### Matching a set minimum direct gap within crystals that contain sulfur

This entry identifies which of 10 crystals that contain sulfur has a minimum direct gap of 1.9 eV, within 0.1 eV. It calculates the minimum direct gap for one candidate at a time with PBEsol in GPAW. The following table gives the formation energy of each candidate from earlier calculations.

| candidate | formation energy (eV/atom) |
|---|---|
| YScB2S6 (R-3) | −1.1533 |
| CsLiS (P6_3/mmc) | −1.1648 |
| KSc2AgS4 (P2/m) | −1.4847 |
| CdCu2SiSe2S2 (Fmm2) | −0.4512 |
| ZrSiS4 (I4_1/amd) | −1.0811 |
| Ta2BiPS4O4 (Cm) | −1.3817 |
| MgHgS2 (P3m1) | −0.8160 |
| PtSn3Se2S6 (C2) | −0.4367 |
| Zn3TeSeS (P3m1) | −0.5818 |
| MgS2 (R-3m) | −0.8893 |

The search relies on a trend from earlier results for crystals that contain sulfur: where the formation energy is higher, the minimum direct gap is mostly smaller. The first candidate is ZrSiS4. Its minimum direct gap is 1.7 eV. Too low. A candidate with a lower formation energy follows, namely CsLiS at −1.1648 eV/atom, and yields 2.3 eV. A straight line through the last two results puts the target at a formation energy of about −1.1090 eV/atom. Among the remaining candidates, YScB2S6 comes nearest (−1.1533 eV/atom) and gives 1.9 eV. The search ends here, after three runs, with this crystal as the answer.